This report follows a search among 10 crystals that contain oxygen. The target is a maximum zone-centre phonon frequency without LO shift of 563 cm⁻¹ within 10 cm⁻¹, and we calculate each candidate with PET-OMat-S in UPET 0.3.1.

Earlier calculations give the mean nearest-neighbour distance for each candidate, as the table lists.

\begin{tabular}{lr}
\hline
candidate & mean nearest-neighbour distance (Å) \\
\hline
La2NbZnO6 (P4/mmm) & 2.15 \\
In2CdO4 (spinel) & 2.22 \\
Zr3SiO4 (Imm2) & 2.25 \\
Rb2WO4 (spinel) & 2.14 \\
Li2AlGaO4 (C2/m) & 1.99 \\
MgSiO3 (Cmcm) & 1.86 \\
Ta3NbN4O4 (Cm) & 1.97 \\
Ca2ZrPtO6 (C2/m) & 2.12 \\
CaMnO3 (R-3) & 2.01 \\
MoO2 (P4\_2/mnm) & 2.02 \\
\hline
\end{tabular}

The choice follows a trend from earlier results for crystals that contain oxygen: where the mean nearest-neighbour distance is larger, the maximum zone-centre phonon frequency without LO shift is mostly lower. First we calculate Ta3NbN4O4 and obtain 924 cm⁻¹. The result is too high, so we move to a crystal with a larger mean nearest-neighbour distance: Zr3SiO4, with 2.25 Å. It gives 488 cm⁻¹. A linear estimate from the last two results suggests a mean nearest-neighbour distance of roughly 2.20 Å. The closest remaining candidate is In2CdO4, with 2.22 Å, whose calculation yielded 563 cm⁻¹. This is the crystal in question, and the search ends after three runs.